The question is at which strain along [100] under uniaxial stress the band gap of WMo3O12 (Pm) reaches 1.25 eV, within 0.03 eV. I answered it with rVV10 calculations in the unnamed plane-wave code. The only settings I can do runs at are -1, 0, +1 and +2 %.

I started at +2 % and got 1.81 eV.

With the first run placed at one end of the range of settings and its result too high, all remaining candidates lie on a single side. Among them, +1 % comes next, and it gives 1.63 eV.

A linear estimate from the last two runs gives roughly -1.1 %, so the next run was at -1 %, the closest I can do, with 1.24 eV.

This is close enough to 1.25 eV, so no further runs were needed.